Among 14 crystals of three elements, we look for one with a longitudinal speed of sound of 3.36 km/s, within 0.20 km/s. We calculate candidates one by one with MACE-MPA-0 in MACE 0.3.16.

Earlier calculations give the mean nearest-neighbour distance of each candidate:

| candidate | mean nearest-neighbour distance (Å) |
|---|---|
| ErCo4Si (P-6m2) | 2.447 |
| MnCu3Sb2 (P4mm) | 2.646 |
| Ti2Al3C4 (P6_3/mmc) | 2.043 |
| V2Si3C5 (P3m1) | 1.912 |
| Pb5Se3S2 (C2/m) | 3.038 |
| Co2Ni2Rh (Immm) | 2.466 |
| TiTa2Co9 (R3m) | 2.499 |
| Ti2RuMo2 (I4/mmm) | 2.673 |
| CoRhRu (P3m1) | 2.583 |
| AlIn4N5 (R-3m) | 2.277 |
| Ti3Ta2Ru5 (P2/m) | 2.674 |
| Ba2SiGe (Amm2) | 3.009 |
| DyPtBi (half-Heusler) | 2.910 |
| TaNbO4 (Cmmm) | 2.020 |

For crystals of three elements, earlier results link a larger mean nearest-neighbour distance to a lower longitudinal speed of sound in most cases. We let this steer the search.

1. We begin the search with AlIn4N5 and obtain 6.44 km/s.
2. We need a lower value, so we choose DyPtBi, with a larger mean nearest-neighbour distance of 2.910 Å. Its result is 3.37 km/s.

This crystal meets the requirement, and we end the search.